# The biaxial strain in the (001) plane at which K3TeF (Pm-3m) reaches a chosen minimum direct gap

The question was at which biaxial strain in the (001) plane the minimum direct gap of K3TeF (Pm-3m) comes to 2.44 eV, within 0.02 eV. I answered it by calculations with PBE in FLEUR MaX-R8.1. The calculations used crystal structures that had previously been relaxed with PBEsol. Runs are possible only at the following settings: -2.4, -1.2, 0, +1.2 and +2.4 %.

At +2.4 %, the first calculation gave 2.32 eV.

+1.2 % was tried next, because the first run, made at the end of the range of settings, gave a value that was too low and left candidates on one side only. It gave 2.45 eV.

As this is within the tolerance, no further runs were needed. The search took two runs in total.